# Crystals of four elements: selection by longitudinal speed of sound

Objective: a longitudinal speed of sound of 4.03 km/s ± 0.08 km/s among 10 crystals of four elements. Method: PBEsol in VASP, one candidate per run.

The candidates and their mean nearest-neighbour distances, as obtained in earlier calculations, are listed here.

| candidate | structure | mean nearest-neighbour distance (Å) |
|---|---|---|
| Ba2ZrTiO6 | Fm-3m | 2.17 |
| Cd2SnSe2S | I4mm | 2.72 |
| AlGa2SbP2 | I-4m2 | 2.43 |
| MnCoOsSi | F-43m | 2.49 |
| Ba2SnPbO6 | Fm-3m | 2.25 |
| Cd3PbSe2S2 | I4/mmm | 2.76 |
| Sr6BiSbN2 | Fm-3m | 2.79 |
| LaSc2S4I | P4/mmm | 2.58 |
| TaNbRu2Sb2 | P-4m2 | 2.65 |
| Ba6AsPN2 | Fm-3m | 2.88 |

In earlier results for crystals of four elements, mean nearest-neighbour distances and longitudinal speeds of sound mostly moved in opposite directions: a larger mean nearest-neighbour distance, a lower longitudinal speed of sound. This trend guides the selection here. Run 1: Ba6AsPN2, 3.91 km/s. This is too low, so a crystal with a smaller mean nearest-neighbour distance is next: Cd3PbSe2S2, with 2.76 Å. It gives 3.99 km/s. This crystal meets the target, and no further candidates need to be checked.